The goal is a mean nearest-neighbour distance of 1.891 Å for SiC (R3m), give or take 0.001 Å. The question is what biaxial strain in the (0001) plane gets there. We use r2SCAN calculations in the unnamed code to find out. Runs were possible at a fixed set of settings only. These were -1, -0.5, 0, +0.5 and +1 %.

The first run is at 0 %. It gives 1.885 Å. The current value is too low. Here the physics helps, since stretching a crystal usually moves its atoms apart. The next setting is therefore +1 %. It gives 1.893 Å. The runs at 0 % and +1 % bracket the target. The next run is at +0.5 %, between them. The result is 1.890 Å. This is close enough to the target of 1.891 Å. The search stops after three runs.

The following table gathers the runs described above, in the order they were done.

| strain (%) | mean nearest-neighbour distance (Å) |
|---|---|
| 0 | 1.885 |
| 1 | 1.893 |
| 0.5 | 1.890 |